## Searching crystals that contain carbon for a target bulk modulus

This record follows a search through 15 crystals that contain carbon for a bulk modulus of 171 GPa, within 7 GPa. Each candidate is calculated in turn with PET-OMat-S, using UPET 0.3.1. Earlier calculations provide the volume per atom for all candidates. They are collected here.

| candidate | volume per atom (Å³) |
|---|---|
| TiCr4C5 (R-3m) | 8.77 |
| TiSi3C4 (P-4m2) | 11.19 |
| TiC (zinc blende) | 13.28 |
| Si5Ge3Sn3C5 (R3m) | 16.63 |
| HfTaSiC (R3m) | 14.83 |
| Si2GeC3 (P6_3mc) | 11.03 |
| Si3GeSnC3 (Pm) | 14.19 |
| NbSiC2 (Ima2) | 12.51 |
| HfTa2C3 (C2/m) | 11.60 |
| HfNbMo2C2 (P3m1) | 13.79 |
| TiVMoC2 (R3m) | 11.22 |
| GePb4C3 (P-4m2) | 22.42 |
| Ta6VSiC4 (P-6m2) | 13.12 |
| Fe3HgC (Pm-3m) | 11.84 |
| HfTaC2 (P-4m2) | 14.96 |

In earlier results for crystals that contain carbon, the bulk modulus was mostly lower when the volume per atom was larger. The next candidate is chosen with this in mind.

The search begins with TiSi3C4, and the result is 189 GPa. The result lies above the target, so the search moves to a larger volume per atom. Fe3HgC, at 11.84 Å³, gives 171 GPa. This crystal is the one the search was for. It took two runs to find it.